This section follows a search for the biaxial strain in the (100) plane at which the density of Zn5Se3S2 (I-4m2) equals 4.67 g/cm³ within 0.01 g/cm³, using PBE in CP2K. It is worth keeping in mind that the runs are limited to a fixed set of settings, namely 0, +0.5, +1 and +1.5 %.

At +0.5 %, the starting point, the result is 4.64 g/cm³.

As stretching a crystal usually lowers its density, and the present value is too low, the search moves towards 0 %. With this setting we obtain 4.67 g/cm³. With this value inside the tolerance, the search is complete after two runs.